The question is which pressure gives PbTe (rock salt) a band gap of 1.23 eV, with a tolerance of 0.01 eV. Runs with GLLB-SC in GPAW settle it. All structures enter these calculations after a prior relaxation with PBEsol. The setting must come from the list 0, 0.5, 1, 1.5 and 2 GPa, as these are the only values at which a run is possible.

We start the search at 0.5 GPa, which gives 1.31 eV. This value is too high, and one run does not tell us which way to go, so we add a second run at 1 GPa. It gives 1.27 eV.

A linear estimate from the last two runs places the target near 1.50 GPa. We run at 1.5 GPa, the closest available setting, and obtain 1.23 eV. This meets the target 1.23 eV within the tolerance and ends the search after three runs.

For reference, the next table gathers all of these runs in the sequence in which they were performed.

| pressure (GPa) | band gap (eV) |
|---|---|
| 0.5 | 1.31 |
| 1 | 1.27 |
| 1.5 | 1.23 |